### The longitudinal speed of sound across crystals of space group P-4m2 and the crystal closest to a target

Target: a longitudinal speed of sound of 6.06 km/s, with a tolerance of 0.10 km/s, from a pool of 9 crystals of space group P-4m2. We calculate candidates one by one with PET-OMat-S in UPET.

Earlier calculations give the mean nearest-neighbour distance of each candidate. The table below lists them.

```
candidate    mean nearest-neighbour distance (Å)
Ba2Mg4PbSb3                                3.087
ZnBeS2                                     2.194
TiV3W8                                     2.763
ScAlGa2N4                                  1.973
Al2Ni3Cu3                                  2.506
GaAgSe2                                    2.525
MnCo2Ni4Pd                                 2.515
SiSn3                                      2.717
Al2AsP                                     2.418
```

Among crystals of space group P-4m2, a larger mean nearest-neighbour distance has mostly gone with a lower longitudinal speed of sound in earlier results. That guides which candidate we try. For ScAlGa2N4, the first candidate, the longitudinal speed of sound is 7.63 km/s. Too high. We move to a larger mean nearest-neighbour distance and take Al2AsP, with 2.418 Å, which gives 6.60 km/s. From the last two results, a straight line gives a mean nearest-neighbour distance of about 2.651 Å. Closest among the rest is SiSn3 at 2.717 Å, which gives 3.91 km/s. The linear estimate from the last two results is a mean nearest-neighbour distance of about 2.478 Å. Of those left, Al2Ni3Cu3 is nearest at 2.506 Å: 5.68 km/s. After four runs, the picture is this: the rule points to a mean nearest-neighbour distance somewhere from 2.418 Å to 2.506 Å, and we have no untried candidate inside that range. The nearest result came from Al2Ni3Cu3, with 5.68 km/s.